### Finding a target effective electron mass among crystals of space group P-62m

Calculations in GPAW with PBE give the effective electron mass of one candidate at a time. The search covers 14 crystals of space group P-62m. The target is 0.36 mₑ, within 0.03 mₑ.

From earlier calculations, we already have the minimum direct gap for each candidate:

<table>
<tr><th>candidate</th><th>minimum direct gap (eV)</th></tr>
<tr><td>Ba2NaLiP2</td><td>0.813</td></tr>
<tr><td>Ba2NaLiBi2</td><td>0.432</td></tr>
<tr><td>K5NaSe3</td><td>1.190</td></tr>
<tr><td>PbBPF10</td><td>5.949</td></tr>
<tr><td>Rb5AgSe3</td><td>0.951</td></tr>
<tr><td>CaLiAs</td><td>1.268</td></tr>
<tr><td>Rb5CuSe3</td><td>0.439</td></tr>
<tr><td>Mg4PI5</td><td>1.371</td></tr>
<tr><td>Cs5NaSe3</td><td>1.180</td></tr>
<tr><td>KO</td><td>2.187</td></tr>
<tr><td>NaS</td><td>1.648</td></tr>
<tr><td>Rb5AuSe3</td><td>0.718</td></tr>
<tr><td>Rb5NaSe3</td><td>1.084</td></tr>
<tr><td>CaBPF10</td><td>7.254</td></tr>
</table>

A rule from earlier results applies to crystals of space group P-62m. Those with a larger minimum direct gap mostly have a larger effective electron mass. So the minimum direct gap guides the choice. The first candidate is K5NaSe3. Its effective electron mass comes out at 0.27 mₑ. Below target, so the search turns to a larger minimum direct gap. NaS has 1.648 eV and gives 0.38 mₑ. This is within the tolerance. It is the crystal we were looking for.